A transverse speed of sound of 2.3 km/s is wanted, within 0.1 km/s. The candidates are 9 crystals of four elements. Each is calculated in turn, with PET-OMat-S in UPET.

The volume per atom of each candidate is known from earlier calculations. The values are listed below.

```
candidate,volume per atom (Å³)
ZrPdTe2S2 (P2/m),24.233
Ta5NbC2N4 (Cm),11.760
AlGa5Sb4As2 (Cm),27.863
NbCrMo2N4 (P2/m),9.910
Pd2PtWSi4 (Pm),15.138
Si5SnPbC5 (P3),13.605
ErY3Ni4Sb4 (P-43m),21.268
Ga6InSb4As3 (R3m),28.253
NiCu2AuSn2 (I4mm),16.894
```

It has been found for crystals of four elements that, where the volume per atom is larger, the transverse speed of sound is mostly lower. This guides the search.

For Si5SnPbC5, taken first, a transverse speed of sound of 4.4 km/s is found. This is too high. So a crystal with a larger volume per atom is taken next: AlGa5Sb4As2, with 27.863 Å³. It gives 2.5 km/s. The result is too high. A larger volume per atom is therefore sought. Ga6InSb4As3 is chosen (28.253 Å³), and it gives 2.3 km/s. With this crystal, the search is complete after three runs.